**Ga2InBN4 (P3m1): finding the right pressure for a target lattice parameter c**

Goal for Ga2InBN4 (P3m1): find the pressure at which its lattice parameter c reaches 10.27 Å, within 0.01 Å. We calculate this with r2SCAN in the unnamed code. The available settings are limited to 0, 4, 8 and 12 GPa, and the answer must be sought among these.

At 0 GPa the first run comes out at 10.36 Å. With the value too high and knowing that pressure usually shortens the lattice parameters, we step over to 8 GPa. That run gives 10.27 Å. That matches 10.27 Å within the tolerance. Search finished.